One at a time, 10 crystals of space group P-4m2 are calculated with MACE-MPA-0 in MACE until one has an elastic constant C12 of 41.5 GPa, within 6.0 GPa.

For each candidate, the volume per atom is known from earlier calculations:

| candidate | volume per atom (Å³) |
|---|---|
| GaInSb2 | 32.859 |
| TiCo3Pt3Mo | 13.781 |
| MnCo3Ni3Pt | 11.802 |
| Co3Pd3PtW | 13.739 |
| Cu2SeO | 15.364 |
| NiPd2MoGe2 | 15.036 |
| TiTa3Co8 | 12.669 |
| In3AgSe2N2 | 21.627 |
| ZnGeP2 | 20.605 |
| GaInN2 | 13.747 |

Among crystals of space group P-4m2, a larger volume per atom mostly goes with lower values of elastic constant C12, according to earlier results. The search uses this.

The search starts with MnCo3Ni3Pt: 138.1 GPa. This is more than the target, which points toward a larger volume per atom. ZnGeP2, with 20.605 Å³, gives 40.8 GPa. The search therefore ends here with the crystal sought.